Progress on adjusting biaxial strain in the (100) plane to bring the density of WGe2 (I4/mmm) to a target value

The question for WGe2 (I4/mmm) is at which biaxial strain in the (100) plane its density reaches 12.278 g/cm³, within 0.010 g/cm³. We answer it with PBEsol calculations in GPAW. Only the settings -0.5, 0, +0.5 and +1 % are available for runs.

The search begins at 0 %, with a result of 12.198 g/cm³. Our current value was too low. Physics helps here: stretching a crystal usually lowers its density. That fixes the side of the next setting, -0.5 %, and the run there gave 12.280 g/cm³.

This lies close enough to the target value of 12.278 g/cm³, so no further runs are needed. An interpolation between the runs puts the exact value of 12.278 g/cm³ at about -0.488 %.